Finding the shear strain between [0001] and [1-100] that gives Ru (hcp) a wanted mean nearest-neighbour distance

Calculations with RPBE in VASP 6.6.1 are used to determine the shear strain between [0001] and [1-100] at which the mean nearest-neighbour distance of Ru (hcp) comes to 2.6462 Å, within a tolerance of 0.0020 Å. In answering it, we can draw only on calculations at 0, +1.12, +2.25 and +3.38 %, the settings at which runs are possible.

The first run, at +3.38 %, gives 2.6319 Å.

With the first setting at the end of the range giving a value that is too low, there is only one direction left in which to look. The search therefore continues with +2.25 %, which yields 2.6452 Å.

With this result inside the tolerance, the search stops, having taken two runs in total.